Finding the pressure that gives LiCl (rock salt) the density we want

Our goal here is a density of 2.386 g/cm³ for LiCl (rock salt), within 0.010 g/cm³. We vary the pressure and calculate each setting with PBEsol in Quantum ESPRESSO 7.5. The runs are limited to 0, 2, 4 and 6 GPa, and nothing in between.

We start at 0 GPa and get 2.169 g/cm³.

Right now we are too low. Here the physics helps: pressure raises the density. That points us to 4 GPa, which gives 2.380 g/cm³.

That falls inside the tolerance around the target, and we are done after two runs.